Which of these 10 crystals that contain nitrogen has a band gap of 2.33 eV, within 0.09 eV? I calculated the band gap one candidate at a time with LDA in SIESTA. These runs start from structures that PBEsol had already relaxed. Each candidate's mean atomic mass is already available. The list:

```json
[
  {"candidate": "WMoN2 (P3m1)", "mean atomic mass (u)": 76.95},
  {"candidate": "Si5GeN8 (R-3m)", "mean atomic mass (u)": 23.22},
  {"candidate": "ZnSiN2 (R-3m)", "mean atomic mass (u)": 30.37},
  {"candidate": "ScAlIn2N4 (Pm)", "mean atomic mass (u)": 44.70},
  {"candidate": "Ca3BN3 (P4/mmm)", "mean atomic mass (u)": 24.72},
  {"candidate": "Sc3InN4 (R-3m)", "mean atomic mass (u)": 38.21},
  {"candidate": "ScAl2GaN4 (P4mm)", "mean atomic mass (u)": 28.08},
  {"candidate": "GaIn2N3 (P-3m1)", "mean atomic mass (u)": 56.90},
  {"candidate": "Zr2Hf2C3N (R-3m)", "mean atomic mass (u)": 73.68},
  {"candidate": "GaB2AsN2 (P3m1)", "mean atomic mass (u)": 32.38}
]
```

Earlier results for crystals that contain nitrogen show that those with a higher mean atomic mass mostly have a smaller band gap. That guides which candidate to try. Ca3BN3 goes first and comes out at 0.51 eV. Too low. Going to a lower mean atomic mass, I picked Si5GeN8 (23.22 u), which gives 2.26 eV. That is the one. Finished after two runs.